### Screening crystals of space group P4/mmm by density

We look for a density of 7.781 g/cm³, within 0.200 g/cm³, among 14 crystals of space group P4/mmm. The candidates are calculated one after the other with PET-MAD-S 1.6, run in UPET 0.3.1.

Each candidate comes with a known mean atomic mass, as listed here.

```
candidate   mean atomic mass (u)
Na2ClF                        25
NbCu2Ir                      103
CdGe3Te2S2                    81
HgSnTeSe                     131
GaSnTe2                      111
Li4BrCl3                      27
Al5CoNi4                      43
Ba2TiSnO6                     54
LiInO                         46
Rb2IBr                        94
HgSnPb2Te4                   156
La2MgInAg4                   106
SrMgH4                        19
Rb2CaZnF6                     39
```

In earlier results for crystals of space group P4/mmm, crystals with a higher mean atomic mass mostly show a higher density. The choice of candidate follows this trend.

1. First in line is Ba2TiSnO6. The calculated density is 6.631 g/cm³.
2. That is too low, so next we pick a crystal with a higher mean atomic mass: CdGe3Te2S2, at 81 u. It gives 5.630 g/cm³.
3. The result for CdGe3Te2S2 moved away from the target, against the rule of thumb. So the mean atomic mass is not all that matters. The search goes on. We are below the target, so the next crystal should have a higher mean atomic mass. GaSnTe2 fits, with 111 u, and gives 6.291 g/cm³.
4. The result falls short of the target. So we look for a higher mean atomic mass and take HgSnTeSe, with 131 u. Its result is 7.826 g/cm³.

That is close enough to 7.781 g/cm³, and the search ends with this crystal.